The task: find the pressure at which Zn3HgS4 (Pm) has a lattice parameter c of 6.7141 Å, to within 0.0090 Å. We compute with PBEsol in VASP 6.6.1. The set of possible settings consists of 0, 1.5, 3, 4.5 and 6 GPa and nothing in between.

A first run at 0 GPa returns 6.7324 Å.
The current result is too high. We use the fact that pressure usually shortens the lattice parameters and choose 3 GPa as the next setting. This run gives 6.6467 Å.
The target lies between the results at 0 GPa and 3 GPa, so we run at 1.5 GPa, between them. It gives 6.6879 Å.
We find no setting that satisfies the tolerance. The target 6.7141 Å falls between the results of the adjacent settings 0 GPa and 1.5 GPa. The nearer one is 0 GPa, at 6.7324 Å, and a straight line through both results crosses the target at about 0.6 GPa.